The question is this. At what biaxial strain in the (010) plane does the density of PtRuRe2Si2 (Pmn2_1) reach 14.50 g/cm³, within 0.01 g/cm³? We answer it with MACE-MPA-0 calculations in MACE. We can only run the calculations at -0.8, 0, +0.8 and +1.6 %.

To begin, we take 0 %. This yields 14.54 g/cm³. The result so far is too high. Physics gives a guide here: stretching a crystal usually lowers its density. Following it, we choose +1.6 % and obtain 14.47 g/cm³.

Fit a straight line to the last two points. It meets the target at about +0.91 %. So the next run is at +0.8 %, the nearest setting, and gives 14.50 g/cm³. This meets the target of 14.50 g/cm³. We stop here.